The question considered here is which pressure brings the volume per atom of Mg2SiO4 (Pnma) to 10.210 Å³, to within 0.030 Å³. It is answered by calculations in LAMMPS with rigid-ion Morse. Runs were possible at 0, 2.5, 5 and 7.5 GPa only, and the discussion below is confined to these settings.

The search begins at 0 GPa, where the result is 10.585 Å³. At 5 GPa, the calculation gives 10.195 Å³. This setting was selected because the preceding value was too high and because pressure lowers the volume per atom. The deviation from the target is within the tolerance. The search is accordingly complete after two runs. Interpolation between the calculated points indicates that exactly 10.210 Å³ would correspond to a setting of about 4.81 GPa.